This search goes through 10 crystals of space group Pm that contain germanium, calculating one Young's modulus at a time with SevenNet-l3i5 in SevenNet 0.13.0, until one comes within 3.00 GPa of 109.14 GPa.

From earlier calculations, the candidates have the following values of volume per atom.

```
candidate       volume per atom (Å³)
SiGeSnN4                      13.207
CdGeH2O4                       9.389
Ge3SnTe2Se2                   27.472
PdIr3Si2Ge2                   15.241
ZrV3Si2Ge2                    15.101
Ni2PdPtGe4                    15.139
Li4TaNb3Ge4O20                12.781
Ni6Pd2Si3Ge                   12.253
HfSi3Ge2C2                    16.373
NiRu3Si3Ge                    13.746
```

In earlier results for crystals of space group Pm that contain germanium, the volume per atom and the Young's modulus mostly move in opposite directions, so a larger volume per atom points to a lower Young's modulus. This guides the choice. For HfSi3Ge2C2, the first candidate, the calculated Young's modulus is 79.20 GPa. Too low. The next choice is SiGeSnN4, with a smaller volume per atom of 13.207 Å³, and it yields 147.49 GPa. From a linear estimate, a volume per atom of about 14.985 Å³ should hit the target. Of the remaining crystals, ZrV3Si2Ge2 is closest at 15.101 Å³, and its result is 147.48 GPa. Since the result is above the target, we look for a larger volume per atom. PdIr3Si2Ge2, at 15.241 Å³, gives 110.04 GPa. After four runs, we have found a match: PdIr3Si2Ge2, with 110.04 GPa.